This part of the data set records a search for the pressure that brings the maximum zone-centre phonon frequency without LO shift of InTe (rock salt) to 103.4 cm⁻¹, to within 2.0 cm⁻¹, using calculations with PBE in Quantum ESPRESSO. Runs can be carried out at 0, 1.5, 3, 4.5 and 6 GPa and at no other settings.

The search begins at 0 GPa, where the result is 77.6 cm⁻¹. The search began at one end of the settings, where the result turned out too low. Only one direction was left open after that, and the following run, at 1.5 GPa, gave 88.0 cm⁻¹. The previous step was in the right direction but too small. A run further on, at 3 GPa, returns 96.6 cm⁻¹. A linear estimate from the last two runs places the target near 4.2 GPa, so the next run is made at the nearest available setting, 4.5 GPa. It yields 104.0 cm⁻¹. This is within the tolerance of the target, so the search ended here after four runs.